Determination of the pressure that gives BaSi2 (P6/mmm) a specified density

Calculations with SevenNet-0 in SevenNet 0.13.0 are used to find the pressure that brings the density of BaSi2 (P6/mmm) to 4.35 g/cm³ within 0.01 g/cm³. Calculations are available only at the following settings: 0, 0.5, 1, 1.5 and 2 GPa.

An initial run is made at 0 GPa and gives 4.17 g/cm³. With the result too low, the next setting is chosen on the side indicated by physics: pressure raises the density. The run at 0.5 GPa returns 4.22 g/cm³. Using a linear estimate from the last two runs, the target lies at about 1.80 GPa. The nearest available setting, 2 GPa, gives 4.35 g/cm³. This is within the tolerance of the target, and the search ends.